We want to find the biaxial strain in the (0001) plane at which MgZn3O4 (P3m1) has a mean nearest-neighbour distance of 1.975 Å, within 0.002 Å. The runs are done with PET-OMAD-S+D3(BJ) in UPET. Keep in mind that calculations are available only at -2.4, -1.2, 0, +1.2 and +2.4 %, so the answer has to be one of these settings.

Starting at −1.2 %, we find 1.951 Å.

So far the result is too low. Recall that stretching a crystal usually moves its atoms apart. Following that, we try 0 % next and obtain 1.959 Å.

A linear estimate from the last two points puts the target near +2.4 %. We take the closest setting, +2.4 %, and obtain 1.975 Å.

The target is met within the tolerance, and the search is complete.